**Finding the biaxial strain in the (001) plane that gives Zn3Bi2S2Cl8 (C2/m) the wanted minimum direct gap**

Problem: at which biaxial strain in the (001) plane does the minimum direct gap of Zn3Bi2S2Cl8 (C2/m) reach 2.84 eV, to within 0.01 eV? We answer this with PBE+D3(BJ) calculations in VASP 6.6.1. Keep in mind that calculations are available only at -1.5, -1, -0.5 and 0 %, so the answer has to be one of these settings.

At 0 %, the first calculation yields 2.81 eV. A value that is too low at an extreme setting leaves only one direction open. Accordingly, −0.5 % was examined next, and it gave 2.84 eV. With 2.84 eV at −0.5 %, we are within the tolerance, so the search ends here.